There are 9 crystals of space group P3m1 that contain chlorine to choose from, and the one wanted has a band gap of 4.2 eV, to within 0.1 eV. Its band gap is found by calculations with PBE in CP2K, done for one candidate after another. Earlier calculations give the formation energy for every candidate, as shown in the following table.

| candidate | formation energy (eV/atom) |
|---|---|
| CsAu3SbCl | −0.32 |
| Na2LiBr2Cl | −1.72 |
| Sr2SbCl | −1.54 |
| Na2AuBr2Cl | −1.08 |
| Cd2AsCl | −0.44 |
| Ca2SbCl | −1.47 |
| Na2CuBr2Cl | −1.17 |
| CsAu3PCl | −0.39 |
| Mg2PCl | −1.03 |

Among crystals of space group P3m1 that contain chlorine, the band gap has mostly been found to decrease as the formation energy becomes higher in earlier results, so this helped decide which candidate to try next.

Starting with Na2AuBr2Cl, the band gap comes out as 1.2 eV.

The value is too low. The next choice is therefore Na2LiBr2Cl, which has a lower formation energy of −1.72 eV/atom, and its result is 4.2 eV.

The result is within the tolerance, which means this crystal is the answer, found after two runs.